### Finding the biaxial strain in the (0001) plane that gives CaH2O2 (P-3m1) a chosen minimum direct gap

I looked for the biaxial strain in the (0001) plane at which the minimum direct gap of CaH2O2 (P-3m1) reaches 4.37 eV, within 0.01 eV, by calculating it with PBE+D3(BJ) in CP2K. Only -1.5, -0.75, 0, +0.75 and +1.5 % can be used as settings.

The first run, at +1.5 %, gives 4.13 eV. The value from the first run, taken at an end of the range, was too low. The settings left to try all lie on the same side of it. Of these, 0 % is next, with a result of 4.25 eV. A linear estimate from the last two points gives about -1.50 %, so I chose the nearest available setting, -1.5 %. This yields 4.37 eV. This falls within the tolerance, which ends the search after three runs.

The following table gives the complete sequence of runs described above.

| strain (%) | minimum direct gap (eV) |
|---|---|
| 1.5 | 4.13 |
| 0 | 4.25 |
| -1.5 | 4.37 |